A density of states near the Fermi level of 0.25 states/eV per atom, to within 0.04 states/eV per atom, is sought among 14 crystals of space group Immm. One candidate at a time is calculated with r2SCAN in the unnamed code.

The mean atomic mass of each candidate is already known and is listed below.

\begin{tabular}{lr}
\hline
candidate & mean atomic mass (u) \\
\hline
VPt2 & 147.0 \\
NbWSi2 & 83.2 \\
NbCu2 & 73.3 \\
LiGe & 39.8 \\
Ti2TaC3 & 52.1 \\
AuPd2 & 136.6 \\
Y2Ni2Ge & 73.6 \\
HfTa2C3 & 96.1 \\
Ba3LaBi2 & 161.5 \\
Rh2Ir & 132.7 \\
IrRu2 & 131.5 \\
MoB4 & 27.8 \\
NiCu2 & 61.9 \\
WMo3 & 117.9 \\
\hline
\end{tabular}

For crystals of space group Immm, a higher density of states near the Fermi level has mostly been found together with a higher mean atomic mass in earlier results, and candidates are chosen on this basis. The search is begun with NbWSi2, for which 0.52 states/eV per atom is obtained. The value exceeds the target. Next, LiGe is chosen for its lower mean atomic mass (39.8 u), and 0.16 states/eV per atom is obtained. A straight line through the last two results puts the target at a mean atomic mass of about 50.6 u. Of the candidates left, Ti2TaC3 comes nearest, at 52.1 u. It gives 0.25 states/eV per atom. The search is ended here, since this crystal is the one sought. It was found after three runs.